## Which of the crystals that contain carbon has the wanted refractive index

Among 11 crystals that contain carbon, one is sought whose refractive index lies within 0.020 of 1.794. Candidates are calculated one after the other, using r2SCAN+D3(BJ)-ATM in the unnamed plane-wave code.

Earlier calculations give the band gap of each candidate. They are listed below.

| candidate | structure | band gap (eV) |
|---|---|---|
| C5Br4 | P2_1/c | 2.087 |
| CaC2 | C2/m | 2.585 |
| MgCO3 | R-3c | 5.833 |
| ZnCd2C3N6 | C2/m | 2.729 |
| CaCO3 | R-3c | 5.814 |
| ZnCdC2O6 | R-3 | 3.997 |
| ZnCO3 | R-3c | 4.421 |
| CaZnC2O6 | R-3 | 4.815 |
| BaC2 | C2/m | 2.413 |
| CO2 | I-42d | 8.600 |
| CdCN2 | R-3m | 2.817 |

The choice is guided by earlier results for crystals that contain carbon. In these, a larger band gap mostly comes with a lower refractive index.

First candidate: CdCN2, with a refractive index of 2.037.

This is too high. A crystal with a larger band gap is next: MgCO3, with 5.833 eV. It gives 1.633.

A linear estimate from the last two results gives a band gap of about 4.631 eV. The closest remaining candidate is CaZnC2O6, at 4.815 eV. The result is 1.706.

A straight line through the last two results puts the target at a band gap of about 3.588 eV. Of the candidates left, ZnCdC2O6 comes nearest, with 3.997 eV. It gives 1.788.

This crystal is the match. The search took four runs.